Among 12 crystals of three elements, we look for one with a band gap of 3.9 eV, within 0.2 eV. The band gap is calculated with PW91 in GPAW for one candidate after another. The atomic positions and cell shapes come from an earlier relaxation with PBE.

For every candidate the mean atomic mass is known beforehand, and we list it below.

| candidate | structure | mean atomic mass (u) |
|---|---|---|
| MgCN2 | R-3m | 16.08 |
| SnPbB12 | P4/mmm | 32.55 |
| Ba3PbO | Pm-3m | 127.04 |
| Zn3Te2S | I-4m2 | 80.57 |
| GeSn4Pb3 | Pm | 146.13 |
| Zn3SO2 | Cmc2_1 | 43.37 |
| Na2LiS3 | Amm2 | 24.85 |
| FeNiO2 | P4/mmm | 36.63 |
| Cd5HgTe6 | C2/m | 127.35 |
| AlTlNi2 | P4/mmm | 87.19 |
| NaLuO2 | I4_1/amd | 57.49 |
| Rb4AgCl5 | Immm | 62.70 |

A useful guide comes from earlier results for crystals of three elements. Those with a higher mean atomic mass mostly have a smaller band gap, so we pick candidates with this in mind.

Our first candidate, Na2LiS3, has a band gap of 0.6 eV. Since we are below the target, we choose a crystal with a lower mean atomic mass. MgCN2, at 16.08 u, gives 3.8 eV. The search is finished, since this crystal comes close enough to 3.9 eV. It took two runs.